To find a formation energy of -0.551 eV/atom, within 0.020 eV/atom, among 13 crystals that contain bismuth, we evaluate the candidates one at a time with r2SCAN+D3(BJ) in VASP.

The table below collects the mean nearest-neighbour distance of every candidate, taken from earlier calculations.

```
candidate            mean nearest-neighbour distance (Å)
BiS2 (CdI2 type)                                   2.775
Bi2S2ICl (Pmn2_1)                                  2.747
InBi3S6 (R-3m)                                     2.718
In5BiSe9 (Cm)                                      2.689
Bi7As (R3m)                                        2.933
Bi2Sb2TeSe2S3 (Pm)                                 2.811
Bi5AsTe5Se4 (P3m1)                                 2.960
Hg3Bi2S2Cl8 (C2/m)                                 2.588
Bi2Sb2Te3Se3 (C2/m)                                2.896
Bi2Se3 (R-3m)                                      2.896
Bi2Sb2Te5Se (R3m)                                  3.022
Bi3SbTe5S (Cm)                                     2.936
Bi6Te3Se4S2 (C2/m)                                 2.873
```

The choice follows a trend from earlier results for crystals that contain bismuth: those with a larger mean nearest-neighbour distance mostly have a higher formation energy.

1. First in line is Bi3SbTe5S, with a calculated formation energy of -0.249 eV/atom.
2. To bring the result down, the next candidate is BiS2, whose mean nearest-neighbour distance of 2.775 Å is smaller. It gives -0.145 eV/atom.
3. Contrary to the rule of thumb, BiS2 takes the result further from the target. The mean nearest-neighbour distance evidently does not decide everything, and we continue. Since the value is too high, the search moves to Hg3Bi2S2Cl8, whose mean nearest-neighbour distance is smaller at 2.588 Å. Its result is -0.917 eV/atom.
4. A linear estimate calls for a mean nearest-neighbour distance of about 2.677 Å. The nearest candidate still untried is In5BiSe9, at 2.689 Å, and its result is -0.634 eV/atom.
5. From the last two results, a linear estimate places the target at a mean nearest-neighbour distance of about 2.719 Å. We choose InBi3S6, whose mean nearest-neighbour distance of 2.718 Å is nearest, and obtain -0.548 eV/atom.

This crystal fits the target of -0.551 eV/atom, and the search concludes after five runs in total.